The task is to find the shear strain between [110] and [001] at which the minimum direct gap of CdSiAs2 (I-42d) reaches 1.35 eV, within 0.01 eV. We answer it with HSE06 calculations in the unnamed code. Calculations are available only at 0, +1.5, +3 and +4.5 %, so the answer has to be chosen from among these settings.

We begin at +4.5 % and obtain 1.28 eV. We started at one end of the available settings, and the value there is too low. Only the settings on the opposite side can help, so the next run uses +3 % and yields 1.35 eV. Since this lies within the tolerance of the target value, we stop here, having made two runs in total.